Goal: among 11 crystals of three elements, find one whose density is 5.073 g/cm³, allowing 0.400 g/cm³ either way. We run WC in SIESTA 5.4.2 for one candidate at a time. The mean atomic mass is already known for every candidate, as listed below.

```
candidate	mean atomic mass (u)
NiCuSn (P3m1)	80
MgZnO2 (P-6m2)	30
TaWN2 (Pmm2)	98
Si2Ge3Sn (I-4m2)	65
FeCoB2 (Pmc2_1)	34
HfTa3C4 (Pmmm)	96
Tl2BrCl (R-3m)	131
AlGaO3 (R3c)	29
ZrTiO4 (I4_1/a)	34
LiTaO3 (R-3c)	47
WMoO6 (Pmm2)	47
```

To choose among the candidates, we lean on earlier results for crystals of three elements. In those, a higher mean atomic mass mostly came with a higher density.

Starting with FeCoB2, we get 7.330 g/cm³. That is too high. The next candidate, AlGaO3, has a lower mean atomic mass (29 u) and gives 5.218 g/cm³. This crystal meets the target of 5.073 g/cm³ within the tolerance, and the search ends.